Screening of crystals that contain tellurium for a given band gap

We screen 9 crystals that contain tellurium for a band gap of 1.22 eV, with a tolerance of 0.04 eV. Each calculation uses mBJ in VASP 6.6.1 and treats a single candidate. Structural relaxation preceded these calculations and used PBE. The table below lists the known mean atomic mass of each candidate.

| candidate | structure | mean atomic mass (u) |
|---|---|---|
| Pb4TeSeS2 | P2/m | 137.44 |
| B2TeS2 | I4_1md | 42.67 |
| In2CdTe4 | I-4 | 121.78 |
| Cd2HgTe3 | Imm2 | 134.70 |
| Zn2Cd2TeSe3 | Fmm2 | 90.01 |
| ZnCd2Te3 | Cm | 112.17 |
| Pb2TeSe | P-4m2 | 155.24 |
| Li2BiSbTe4 | Pmma | 106.88 |
| Cd5Te3Se2 | R3m | 110.28 |

The choice of candidates follows a trend in earlier results for crystals that contain tellurium. There, a higher mean atomic mass mostly comes with a smaller band gap.

We start with Cd2HgTe3, which gives 1.00 eV. The value lies below the target, so we move to a lower mean atomic mass. ZnCd2Te3 has 112.17 u and gives 1.72 eV. The last two results define a straight line. It meets the target at a mean atomic mass of roughly 127.82 u. We take In2CdTe4 (121.78 u), the nearest candidate left, and obtain 1.53 eV. A total of three runs did not yield the wanted crystal. The search rule, together with these results, points to a mean atomic mass between 121.78 u and 134.70 u. None of the untried candidates has a mean atomic mass within these bounds. The result closest to the target was that of Cd2HgTe3, at 1.00 eV.